# Finding the biaxial strain in the (110) plane that gives MoSi2 (I4/mmm) the wanted in-plane stress

Question: which biaxial strain in the (110) plane brings the in-plane stress of MoSi2 (I4/mmm) to 3.51 GPa, within 0.80 GPa? We use PBE calculations in Quantum ESPRESSO 7.5 to find out. The available settings are -1.5, -0.75, +0.75 and +1.5 %. No other values can be used.

We start at −1.5 %. The result is −8.64 GPa. With +0.75 % we get 3.77 GPa. We chose this setting because the last value was too low and more stretching needs more tensile stress. We are close enough to 3.51 GPa now, so we stop. In total we made two runs. If we interpolate between the runs, we get exactly 3.51 GPa at about +0.703 %.